Calculations with r2SCAN, run in VASP, are used here to find the pressure that brings the Fermi velocity of NiSi2 (fluorite) to 6.522 ×10⁵ m/s within 0.030 ×10⁵ m/s. The calculations can only be run at a fixed set of settings: 0, 4, 8, 12 and 16 GPa.

The search opens at 0 GPa, with a result of 6.752 ×10⁵ m/s.

With the first run at a limit of the range and its value too high, the remaining candidates all lie on one side. Trying 8 GPa next gives 6.538 ×10⁵ m/s. This lands close enough to the target of 6.522 ×10⁵ m/s, and the search stops there.